## Screening crystals of space group Pmc2_1 for a target band gap

Which of 8 crystals of space group Pmc2_1 has a band gap of 1.70 eV, within 0.05 eV? The band gap is calculated for one candidate at a time with HSE06@PBE in GPAW. Before these calculations, all structures had been relaxed with PBEsol.

The mean atomic mass, already known, is listed for each candidate below.

\begin{tabular}{lr}
\hline
candidate & mean atomic mass (u) \\
\hline
GaAlN2 & 31 \\
ZnCdGeO4 & 45 \\
SrTaNO2 & 63 \\
B2PN & 17 \\
GaAlP2 & 40 \\
AlInAs2 & 73 \\
GaAlSb2 & 85 \\
GaAlAs2 & 62 \\
\hline
\end{tabular}

Guiding the choice is a trend seen in earlier results for crystals of space group Pmc2_1: a higher mean atomic mass mostly goes with a smaller band gap. A first calculation, for AlInAs2, yields a band gap of 1.46 eV. Since the result is too low, the next candidate has a lower mean atomic mass. GaAlAs2, with 62 u, gives 1.75 eV. This is the crystal that was looked for, and the search ends here.